## Which pressure gives Co2Sn3Pb (Fmm2) the wanted lattice parameter c

This entry tracks a search over pressure for Co2Sn3Pb (Fmm2). The target is a lattice parameter c of 8.946 Å within 0.010 Å, and each run uses PET-OMat-S in UPET 0.3.1. Runs can be done at 0, 2, 4, 6 and 8 GPa only.

At 8 GPa, the first calculation returns 8.894 Å.

Because pressure usually shortens the lattice parameters, a value that is too low means stepping toward 4 GPa. Result: 8.992 Å.

Drawing a straight line through the two latest results puts the target at about 5.9 GPa, so 6 GPa is used as the nearest available setting. Result: 8.941 Å.

This meets the tolerance. Search finished.